I looked for the biaxial strain in its plane at which Mo4Se7S (single layer) has an effective hole mass of 0.671 mₑ, within 0.007 mₑ. The runs used PW91 in GPAW. I didn't relax the structures with the method used here. They had been relaxed with PBEsol beforehand. Keep in mind that the settings are limited to -1, 0, +1 and +2 %.

The first run, at −1 %, gave 0.690 mₑ. The value from the first run was too high, and that run already used an extreme setting. So the search can only go one way. +1 % comes next and gives 0.630 mₑ. From the last two runs, a linear estimate gives roughly −0.4 %. So I ran 0 %, the nearest setting. That gave 0.656 mₑ. The search ends without a match. The target of 0.671 mₑ lies between the results for −1 % and 0 %, which are neighbouring settings. Both miss the tolerance. 0 % comes closest, with 0.656 mₑ. A line between the two points gives about −0.4 %.